The density of LiGaPdF6 (P-31c) is to reach 4.825 g/cm³, within 0.007 g/cm³, by a suitable choice of biaxial strain in the (0001) plane. Calculations with PBEsol in VASP 6.6.1 find it. We may compute the crystal at -1, 0, +1 and +2 % and at no other setting.

We begin at 0 % and obtain 4.839 g/cm³.
With the value too high and given that stretching a crystal usually lowers its density, the search moves to +2 %. Result: 4.768 g/cm³.
The results at 0 % and +2 % bracket the target. The next run is at +1 %, in between, and gives 4.803 g/cm³.
The search ends without a match: 0 % and +1 % are neighbouring settings whose results bracket 4.825 g/cm³, yet both miss the tolerance. Closest is 0 % (4.839 g/cm³). Linear interpolation places 4.825 g/cm³ at about +0.4 %.